### Search over the pressure for a target lattice parameter c of Cs4Ge3S3 (Fmm2)

To locate the pressure giving a lattice parameter c of 15.2675 Å (within 0.0300 Å) for Cs4Ge3S3 (Fmm2), a series of PBEsol calculations was run in SIESTA 5.4.2. The grid of settings comprised 0, 0.5, 1 and 1.5 GPa only.

Starting at 0.5 GPa, we obtained 15.4469 Å. The value obtained so far was too high. Since pressure usually shortens the lattice parameters, the next run used 1.5 GPa, which gave 15.0998 Å. The straight line through the previous two runs crossed the target at about 1.02 GPa. At 1 GPa, the setting nearest to this, the value was 15.2602 Å. The value was within the tolerance, and the search was complete after three runs.

Each calculation reported in this section appears in the table below, in the order in which it was run.

```
pressure (GPa)    c (Å)
0.5             15.4469
1.5             15.0998
1               15.2602
```